Problem: at which strain along [100] under uniaxial stress does the mean nearest-neighbour distance of SiGe (Imm2) reach 2.3891 Å, to within 0.0007 Å? This is answered by calculations with PET-MAD-S 1.6 in UPET 0.3.1. The runs are restricted to -1.6, -0.8, 0, +0.8 and +1.6 %, and no other settings are available.

At 0 % the result is 2.3939 Å. At present the value is too high. It is known that stretching a crystal usually moves its atoms apart, so the search moves to -1.6 %. This gives 2.3847 Å. A linear estimate from the last two runs puts the target near -0.83 %. We take the closest setting, -0.8 %, and obtain 2.3895 Å. This falls within the tolerance, which ends the search.